Pressure as a means of adjusting the band gap of Na2Se (antifluorite)

Calculations with PBE in FLEUR were used to find the pressure at which Na2Se (antifluorite) has a band gap of 2.407 eV, within 0.010 eV. Structural relaxation was carried out earlier with a separate method, PBEsol. Runs can be performed at 0, 1, 2 and 3 GPa, and at no other setting.

At 0 GPa, the first calculation gave 2.122 eV. Starting at the limit of the range, the first run gave too low a value. The remaining settings all lie on one side of it. Of these, 1 GPa comes next. Its run gives 2.224 eV. A straight line through the last two runs reaches the target at about 2.8 GPa. The nearest available setting is 3 GPa, which gave 2.402 eV. This meets the tolerance. In total, the search required three runs.